## Which shear strain between [0001] and [11-20] gives Hf (hcp) the mean nearest-neighbour distance we want

What shear strain between [0001] and [11-20] puts the mean nearest-neighbour distance of Hf (hcp) at 3.049 Å? Within 0.004 Å is good enough. We try settings one by one with PBEsol in the unnamed plane-wave code. We can't pick any setting we like. We can run at 0, +1.5, +3 and +4.5 %, and only there.

We start at 0 %. That gives 3.094 Å.

Too high at the extreme setting. So we can drop that end and look only the other way. +1.5 % is next. The result is 3.075 Å.

Put a straight line through those two points. The target sits at roughly +3.6 %. We run +3 %, the nearest setting, and get 3.056 Å.

That step went the right way, but not far enough. So we go further, to +4.5 %. We get 3.038 Å.

Look at +3 % and +4.5 %. They are next to each other, and 3.049 Å lies between their results. But neither is within the tolerance. +3 % is closer, with 3.056 Å. If we join the two results with a straight line, we reach 3.049 Å at roughly +3.6 %.